This search asks which of 9 crystals that contain molybdenum has a density of 5.7 g/cm³, within 0.2 g/cm³. We calculate the density with PBE in CP2K, one candidate at a time.

Each candidate comes with a known mean atomic mass, listed below.

```
candidate          mean atomic mass (u)
TaMoN2 (P-3m1)                     76.2
TaCo3Ru3Mo (Pm)                    94.6
TaWMoP3 (P-6)                      92.3
AlRu2Mo (Heusler)                  81.3
MoP (I4_1md)                       63.5
CoNiMo2Si8 (P2/m)                  44.5
WMo4 (R-3m)                       113.5
W2MoSiGe5 (C2)                     95.0
HfNbMo2C2 (P3m1)                   81.2
```

In earlier results, crystals that contain molybdenum whose mean atomic mass is higher mostly show a density that is higher. The choice of candidates relies on this.

CoNiMo2Si8 comes first and gives a density of 5.1 g/cm³. That is too low, so the next candidate has a higher mean atomic mass: TaMoN2, at 76.2 u. It gives 12.1 g/cm³. Since the value is too high, we move to a lower mean atomic mass and calculate MoP (63.5 u), which yields 7.2 g/cm³. After three runs, the search stops with no crystal found. The results and the search rule place the mean atomic mass of the wanted crystal between 44.5 u and 63.5 u. No untried candidate lies in this interval. The nearest value comes from CoNiMo2Si8, with 5.1 g/cm³.